Task: set the biaxial strain in the (001) plane so that the Fermi velocity of Al3Co (P4/mmm) is 5.85 ×10⁵ m/s, within 0.03 ×10⁵ m/s. Method: r2SCAN+rVV10. Program: the unnamed code. The available settings are 0, +0.8, +1.6 and +2.4 %. No other setting can be run.

Start at +2.4 %. The run gives 5.63 ×10⁵ m/s. The first run used a setting at one end of the range. Its value was too low. Only settings on one side remain. The next run uses +1.6 %. It gives 5.83 ×10⁵ m/s. This is within the tolerance. The search ends.